To find the biaxial strain in its plane at which MoSe2 (single layer) attains a mean nearest-neighbour distance of 2.5383 Å, within 0.0009 Å, we performed a series of r2SCAN calculations with VASP. Since runs are possible only at 0, +0.75, +1.5 and +2.25 %, the answer is restricted to these values.

Starting at 0 %, we obtain 2.5324 Å. It is known that stretching a crystal usually moves its atoms apart. As the current result was too low, this pointed to +1.5 % as the next setting, and the run there gave 2.5437 Å. The straight line defined by the last two results crosses the target at approximately +0.78 %, so the next run was made at +0.75 %, the nearest available setting. It yields 2.5379 Å. This is close enough to the target of 2.5383 Å to fall within the tolerance, which ended the search.